### Al2GaAs2P (Cm): volume per atom against biaxial strain in the (001) plane

At which biaxial strain in the (001) plane does the volume per atom of Al2GaAs2P (Cm) come to 21.513 Å³? The answer is found by calculations with GFN1-xTB in tblite 0.8.0. A deviation of up to 0.030 Å³ is accepted. Runs are possible only at the following settings: -2.25, -1.5, -0.75 and 0 %.

The search starts at -1.5 %. The result is 21.713 Å³. The value so far is too high. Since stretching a crystal usually gives it more volume, the next setting is taken from the side this points to. That setting is -2.25 %. It gives 21.530 Å³. This value lies within the tolerance. The search is complete after two runs.